Here is our question. At which biaxial strain in the (0001) plane does the band gap of SnPbP2 (R3m) reach 0.297 eV, within 0.050 eV? We answer it with PBE+D3(BJ) calculations in Quantum ESPRESSO. Only the following settings can be chosen for a run: 0, +1.5, +3 and +4.5 %.

At 0 %, the first calculation yields 0.451 eV. The first run sat at one end of the range of settings, and its result came out too high. That leaves settings on one side only. The next run, at +1.5 %, gives 0.388 eV. Draw a straight line through the last two runs. It reaches the target at about +3.7 %. The nearest available setting is +3 %, which gives 0.161 eV. We are left with two neighbouring settings, +1.5 % and +3 %. Their results enclose the target, 0.297 eV. Still, neither is close enough. The best we have is +1.5 %, which gives 0.388 eV. A linear estimate puts the target at about +2.1 %.

Here are all the runs from this text, one per row, in the order they were made.

```
strain (%),band gap (eV)
0,0.451
1.5,0.388
3,0.161
```